The question here is which of 11 crystals that contain aluminium reaches a formation energy of -0.8849 eV/atom, within 0.0600 eV/atom. Candidates are calculated one after the other with r2SCAN, using VASP. Listed below is the volume per atom for each candidate, known from calculations carried out earlier.

| candidate | volume per atom (Å³) |
|---|---|
| AlCu3 (Cu3Au type) | 12.11 |
| AlGa3As3N (Pmm2) | 19.14 |
| AlGa6Sb7 (Imm2) | 28.95 |
| Al3P2N (Imm2) | 16.46 |
| AlGaBi2Sb4 (I-42m) | 35.95 |
| Sc2AlIn3N6 (C2/m) | 11.57 |
| Al2InAs2N (I-4m2) | 19.10 |
| AlBiO3 (P-3m1) | 12.41 |
| SrAlP (P4/nmm) | 27.19 |
| Al2Ga4Sb3N3 (Cm) | 18.44 |
| TaAlO4 (I4_1md) | 10.33 |

For crystals that contain aluminium, the volume per atom and the formation energy have mostly risen together in earlier results. Those with a larger volume per atom tend to have a higher formation energy, and this guides the choice.

1. First, Al2Ga4Sb3N3 is calculated. Its formation energy is -0.2217 eV/atom.
2. That is above the target. The next candidate therefore has a smaller volume per atom: AlBiO3, at 12.41 Å³, which gives -1.7877 eV/atom.
3. By a linear estimate from the last two results, the target corresponds to a volume per atom near 15.89 Å³. The closest remaining candidate is Al3P2N (16.46 Å³), which yields -0.8787 eV/atom.

It matches the target of -0.8849 eV/atom, so the search ends here.